To find the pressure giving RbIn2AgBr8 (P-1) a lattice parameter b of 7.2463 Å (tolerance 0.0100 Å), a series of r2SCAN calculations was carried out in VASP 6.6.1. The settings open to calculation are limited to 0, 1, 2 and 4 GPa.

A first run at 0 GPa yields 7.4065 Å. At this stage the result is too high. It is known that pressure usually shortens the lattice parameters, so the search moved to 1 GPa, which gave 7.3194 Å. A linear estimate from the last two runs puts the target at roughly 1.8 GPa. The closest setting available is 2 GPa, and it gives 7.2470 Å. That is close enough to the target of 7.2463 Å, and the search stops after three runs.

All runs described above are listed below in the order in which they were carried out.

```
pressure (GPa)   b (Å)
0               7.4065
1               7.3194
2               7.2470
```